LAK calculations in VASP, one candidate at a time, are used to find which of 10 films with (11-20) faces has an electron affinity of 4.110 eV to within 0.070 eV. All geometries come from a prior relaxation with PBE.

From earlier calculations, the band gap of each candidate is known:

<table>
<tr><th>candidate</th><th>crystal structure</th><th>film</th><th>band gap (eV)</th></tr>
<tr><td>In2PN(11-20)</td><td>P3m1</td><td>7.8 Å</td><td>0.968</td></tr>
<tr><td>MgSiN2(11-20)</td><td>P3m1</td><td>9.3 Å</td><td>2.176</td></tr>
<tr><td>Na3BrCl2(11-20)</td><td>P-6m2</td><td>8.0 Å</td><td>4.887</td></tr>
<tr><td>B2PN(11-20)</td><td>R3m</td><td>8.7 Å</td><td>0.780</td></tr>
<tr><td>BP(11-20)</td><td>wurtzite</td><td>14.4 Å</td><td>1.138</td></tr>
<tr><td>CdHgS2(11-20)</td><td>–</td><td>8 Å, S at the surface</td><td>1.581</td></tr>
<tr><td>Al5AsP4(11-20)</td><td>R3m</td><td>7.9 Å</td><td>1.932</td></tr>
<tr><td>CdZnS2(11-20)</td><td>R3m</td><td>8.0 Å</td><td>2.615</td></tr>
<tr><td>MgCdS2(11-20)</td><td>P3m1</td><td>8.2 Å</td><td>3.145</td></tr>
<tr><td>MgZnSe2(11-20)</td><td>R3m</td><td>8.3 Å</td><td>2.979</td></tr>
</table>

In earlier results for films with (11-20) faces, band gap and electron affinity mostly move in opposite directions: a larger band gap goes with a smaller electron affinity. The next candidate is chosen on that basis.

The first candidate is B2PN(11-20). Its electron affinity comes out as 4.288 eV. Above target. Next is In2PN(11-20), with a larger band gap of 0.968 eV: 4.580 eV. The rule of thumb fails for In2PN(11-20): its result moved away from the target. So band gap is not the only factor. The search goes on. To bring the value down, CdHgS2(11-20) is chosen for its larger band gap (1.581 eV). Result: 4.579 eV. The result is too high. Moving to a larger band gap, MgSiN2(11-20) at 2.176 eV gives 2.771 eV. From the last two results on a straight line, the target lies at about 1.735 eV in band gap. The run on Al5AsP4(11-20) (1.932 eV) gives 4.108 eV. That is within the tolerance around the target of 4.110 eV, so this crystal is the answer. The search took five runs.